**Search over pressure for the lattice parameter c of Nb3CrMoN5 (P3m1)**

Calculations with PBEsol in VASP were used to find the pressure at which the lattice parameter c of Nb3CrMoN5 (P3m1) came to 13.839 Å, to within 0.006 Å. Runs were available for 0, 3, 6 and 9 GPa, and only for these.

The run at 0 GPa came first and yielded 13.881 Å. 6 GPa was run next and gave 13.820 Å. It lay on the side indicated by physics, since pressure usually shortens the lattice parameters and the value so far had been too high. From the last two runs, a linear estimate placed the target near 4.1 GPa. Since 3 GPa was the closest available setting, it was used, giving 13.850 Å. The search ended without a setting within the tolerance. Settings 3 GPa and 6 GPa, which were neighbours, gave results on either side of 13.839 Å. 3 GPa came closest with 13.850 Å. Linear interpolation between them placed the target at about 4.1 GPa.